## Screening crystals that contain indium for a wanted minimum direct gap

The question here is which of 13 crystals that contain indium has a minimum direct gap of 3.0 eV, within 0.1 eV. We calculate the minimum direct gap for one candidate at a time with r2SCAN+rVV10 in VASP 6.6.1. We relaxed the structures with PBE+D3(BJ) first and then ran the calculations on them.

For each candidate the mean atomic mass is already available:

```
candidate         mean atomic mass (u)
InClO (Pmmn)                        55
GaInS2 (R3m)                        62
TaInCl8 (P2)                        58
GaInSe2 (Cm)                        86
In2S3 (R-3m)                        65
InPTe2S2 (C2)                       78
In2SeS (P-6m2)                      85
In2PBr (Pmn2_1)                     85
In2TeSe (Cm)                       109
InH4NF4 (I4/mcm)                    21
InAuCl4 (C2/m)                      76
In2SeS (P3m1)                       85
GaIn3Se4 (P3m1)                     91
```

Earlier results for crystals that contain indium show that those with a higher mean atomic mass mostly have a smaller minimum direct gap. We use that to pick the next candidate.

1. Our first calculation is for InPTe2S2. The result is 0.6 eV.
2. That is too low, so we pick a crystal with a lower mean atomic mass next: InH4NF4, whose mean atomic mass is 21 u. It gives 4.7 eV.
3. Drawing a straight line through the last two points, the target should be near a mean atomic mass of 45 u. We take InClO (55 u), the nearest one left, and get 3.2 eV.
4. That is too high, so we pick a crystal with a higher mean atomic mass next: TaInCl8, whose mean atomic mass is 58 u. It gives 3.0 eV.

The result falls inside the tolerance, so this crystal is the one we were after.